### On the biaxial strain in the (100) plane required for a chosen basal-plane lattice thermal conductivity at 300 K in SnO2 (rutile)

The aim is to find the biaxial strain in the (100) plane that brings the basal-plane lattice thermal conductivity at 300 K of SnO2 (rutile) to 37.68 W/(m K) with a tolerance of 0.20 W/(m K). Calculations are carried out at the r2SCAN level in VASP 6.6.1. The search is restricted to the discrete settings -0.75, 0, +0.75 and +1.5 %.

Starting at 0 %, we obtain 38.86 W/(m K).

This exceeds the target, and a single run does not indicate the direction of change, so a second run is performed at −0.75 %, giving 39.42 W/(m K).

A linear estimate based on the last two runs places the target near +1.58 %. The closest setting available is +1.5 %, which yields 36.11 W/(m K).

A straight line through the last two runs reaches the target at approximately +0.43 %. The nearest available setting, +0.75 %, gives 37.55 W/(m K).

The result agrees with 37.68 W/(m K) to within the tolerance, so the search ends here, after four runs in total.